We calculate the lattice parameter c of AlGa2InSb4 (Cm) with PET-OMAD-S in UPET 0.3.1 at several values of the share of Sb replaced by As, and stop when it reaches 7.21 Å within 0.03 Å. We restrict the search to 0, 25, 50, 75 and 100 %, since the setup allows runs at these settings only.

At 0 %, the first calculation yields 7.62 Å. At the outermost setting the first run gives a value that is too high. The remaining candidates all lie on one side, and the next run, with 25 %, gives 7.48 Å. By a linear estimate, the target lies at about 73 %. The run at 75 %, the nearest available setting, gives 7.20 Å. That meets the tolerance, and the search for 7.21 Å ends here.